TaWAs2 (Pmm2): strain along [001] under uniaxial stress required for a given Fermi velocity

At which strain along [001] under uniaxial stress does the Fermi velocity of TaWAs2 (Pmm2) come to 4.78 ×10⁵ m/s, within 0.01 ×10⁵ m/s? This is determined by calculations with r2SCAN in GPAW. The crystal structures were relaxed with PBEsol beforehand. The available settings are limited to -1.5, -1, -0.5 and 0 %, and no runs are possible in between.

The initial calculation is made at 0 % and returns 4.57 ×10⁵ m/s. Setting -0.5 % was chosen next. The first run, at the end of the available range, had given a value below the target, which leaves only settings on one side. The run with -0.5 % gives 4.64 ×10⁵ m/s. A straight line through the two latest points meets the target near -1.50 %, so -1.5 % is chosen. Result: 4.78 ×10⁵ m/s. That meets the target of 4.78 ×10⁵ m/s within the set tolerance, so no further runs are needed.